Determination of the pressure that yields a prescribed band gap in H4C9N2O (C2/m)

A sequence of runs with DSH in the unnamed code is carried out to identify the pressure at which the band gap of H4C9N2O (C2/m) equals 3.15 eV within 0.06 eV. The geometries used here had been obtained beforehand by relaxation with r2SCAN+D3(BJ). The settings considered here are restricted to 0, 1, 2 and 4 GPa.

The search is begun at 0 GPa, where 3.70 eV is found. Since the result at the outermost setting already exceeded the target, only settings on one side were left. The calculation was then repeated with 2 GPa, which gave 3.33 eV.

Since the target was approached but not reached, the setting is moved further, to 4 GPa, resulting in 3.03 eV. The search therefore ends without a suitable setting. Although 3.15 eV is bracketed by the results for 2 GPa and 4 GPa, neither is close enough. 4 GPa comes nearest, giving 3.03 eV. By linear interpolation, the target would be reached at about 3.2 GPa.